## Picking a crystal by its formation energy from crystals of space group P422

In this exercise I search 12 crystals of space group P422 for a formation energy of -0.206 eV/atom, within 0.020 eV/atom, calculating one candidate at a time with PBE in GPAW.

For each candidate, the mean nearest-neighbour distance is known from earlier work, and I collect the values in the following table.

```
candidate,mean nearest-neighbour distance (Å)
Hf8AlGa3,2.800
In8CoCuPd2,2.773
TaWS8,2.306
TaNbTe8,2.895
TaWTe8,2.848
TaNbS8,2.277
BaAl4PbTe8,2.782
Mn2In8CuAu,2.817
HfWSe8,2.592
WSnTe8,2.886
Mn2ZnIn8Cu,2.803
TaVTe8,2.840
```

Earlier results for crystals of space group P422 show that those with a larger mean nearest-neighbour distance mostly have a higher formation energy. I use this to choose the next candidate. I start with HfWSe8. The calculation gives -0.473 eV/atom. I need a higher value, so I go to a crystal with a larger mean nearest-neighbour distance. For TaVTe8, with 2.840 Å, I get -0.217 eV/atom. So this crystal is the one I wanted, and I stop here.